The question here is at which thickness of a film with (110) faces the electron affinity of InSb (zinc blende) reaches 4.2 eV, within 0.1 eV. I answered it with PBEsol calculations in VASP. I could run the calculations only at the following settings: 4.6, 9.2, 13.8 and 18.4 Å.

The first run, at 4.6 Å, gave 3.8 eV. At the extreme setting used first, the result came out too low. This left settings on one side only, and the following run, at 13.8 Å, gave 4.0 eV. The last step went the right way but not far enough, so I continued to 18.4 Å, which gave 4.2 eV. Since this value lies within the tolerance, no further runs were needed, and the search took three runs in total.